# Band gap among crystals of space group Cm that contain phosphorus

Which of 10 crystals of space group Cm that contain phosphorus has a band gap of 1.041 eV, within 0.030 eV? Candidates are calculated one by one with HSE06@PBE in GPAW 26.7.0. Before this step, each structure was relaxed with PBE.

Mean atomic mass is already known for all candidates:

| candidate | mean atomic mass (u) |
|---|---|
| Al2Ga3As4P | 59 |
| Cs4Sb3As2P | 108 |
| Al4GaSbP4 | 42 |
| AlGaIn2AsP3 | 62 |
| In6AsP5 | 77 |
| AlGa7As7P | 67 |
| Al4B3P7 | 26 |
| Al6AsP5 | 33 |
| Al8SbP7 | 35 |
| Ga6AsP5 | 54 |

Earlier results on crystals of space group Cm that contain phosphorus show a trend: where mean atomic mass is higher, band gap is mostly smaller. Candidates are chosen with this in mind.

1. Starting with Al4B3P7, the band gap comes out as 1.569 eV.
2. The result is above target, so AlGa7As7P, with a higher mean atomic mass of 67 u, is next. It gives 1.134 eV.
3. The last two points, joined by a straight line, reach the target at mean atomic mass ≈ 76 u. Next In6AsP5 (77 u): 0.894 eV.

After three runs, the search stops here. The trend in the results and the search rule place the wanted mean atomic mass between 67 u and 77 u, and no untried crystal has a value there. The nearest was AlGa7As7P's, at 1.134 eV.